At what share of Al replaced by Ga does the volume per atom of MgAl2O4 (spinel) come to 10.11 Å³, within 0.05 Å³? Calculations with HSE06 in VASP answer this. Results are available solely for 0, 25, 50, 75 and 100 %.

Initially, at 50 %, the value is 9.90 Å³.

As the value is too low and the trend unknown, a second run at 75 % yields 10.14 Å³.

The target of 10.11 Å³ is thus met within the tolerance.